Screening films with (100) faces for a target band gap

This study searches among 10 films with (100) faces for one with a band gap of 0.792 eV, to within 0.070 eV, calculating candidates one by one with PBEsol in Quantum ESPRESSO. For each candidate, the mean nearest-neighbour distance has been computed before. The following table lists these values.

```
candidate,crystal structure,film,mean nearest-neighbour distance (Å)
NbVN2(100),Imm2,4.3 Å,2.007
NaZnSb(100),P4/nmm,8.8 Å,2.807
RbNaLi2O2(100),Pmn2_1,5.2 Å,1.971
HfTiO4(100),C2,7.3 Å,1.874
GaIn4P5(100),Imm2,8.2 Å,2.451
GaInO3(100),C2/m,19.0 Å,1.905
Ga2InAs2P(100),I-4m2,8.1 Å,2.431
NiPdSi2(100),Pmn2_1,8.5 Å,2.295
TaNbRu2(100),P2/m,4.5 Å,2.561
Al2In3P5(100),I-4m2,8.1 Å,2.431
```

Earlier results for films with (100) faces show that those with a larger mean nearest-neighbour distance mostly have a smaller band gap. This trend guides the choice of the next candidate.

The search starts with TaNbRu2(100). Its calculated band gap is 0.000 eV.

As the result falls short of the target, we turn to a crystal with a smaller mean nearest-neighbour distance, namely Ga2InAs2P(100) (2.431 Å), which yields 0.829 eV.

This crystal meets the requirement, and the search is complete after two runs.